# Search for a target effective hole mass among crystals that contain zirconium

We sought the crystal among 10 crystals that contain zirconium whose effective hole mass is 0.690 mₑ, within 0.080 mₑ. The effective hole mass was calculated for one candidate at a time with PBEsol in CP2K. Structural relaxation was carried out earlier with a separate method, PBE. Earlier calculations provide the band gap for every candidate. These values are given in the following table.

| candidate | structure | band gap (eV) |
|---|---|---|
| PbZrO3 | I4/mcm | 2.019 |
| PbZrO3 | I4/m | 2.306 |
| ZrSiO4 | C2 | 4.656 |
| ZrTiPb2O6 | P4/mmm | 2.135 |
| Zr5SnN8 | R-3m | 1.074 |
| ScZrTiTaO8 | I-4 | 2.683 |
| SrZrO3 | I4/mcm | 3.555 |
| ZrHfSi2O8 | Pm | 4.101 |
| ZrTiSiSnO8 | I-4m2 | 2.404 |
| ScZr2TaO8 | I-4 | 3.589 |

In earlier results for crystals that contain zirconium, crystals whose band gap is larger mostly have a larger effective hole mass. We rely on this trend when selecting candidates.

The first candidate was ZrSiO4, with an effective hole mass of 1.514 mₑ. With the result above the target, we turned to ScZr2TaO8, whose band gap of 3.589 eV is smaller. It yielded 1.699 mₑ. The value for ScZr2TaO8 moved away from the target, which the rule of thumb did not predict. Other factors besides the band gap are involved. Since the value was above the target, we chose a crystal with a smaller band gap. The choice was PbZrO3 (I4/m), at 2.306 eV, which gave 1.124 mₑ. A linear estimate based on the last two results points to a band gap of about 1.338 eV. The next candidate was therefore Zr5SnN8, at 1.074 eV, which gave 0.593 mₑ. With the result below the target, we turned to PbZrO3 (I4/mcm), whose band gap of 2.019 eV is larger. It yielded 0.728 mₑ. It is therefore the crystal that was looked for. The search required five runs.